Adjusting the biaxial strain in the (001) plane to reach a required volume per atom of Si4GeSnC4 (Imm2)

The aim is to find the biaxial strain in the (001) plane that brings the volume per atom of Si4GeSnC4 (Imm2) to 13.21 Å³, with a tolerance of 0.02 Å³. Runs were done with MACE-MPA-0 in MACE 0.3.16. Only a fixed set of settings can be used for the runs, namely -1, 0, +1 and +2 %.

Starting at +2 %, the result is 13.37 Å³.

The value so far is too high. Since stretching a crystal usually gives it more volume, the next run uses +1 %, which gives 13.22 Å³. That lies within the tolerance, and no further runs were needed.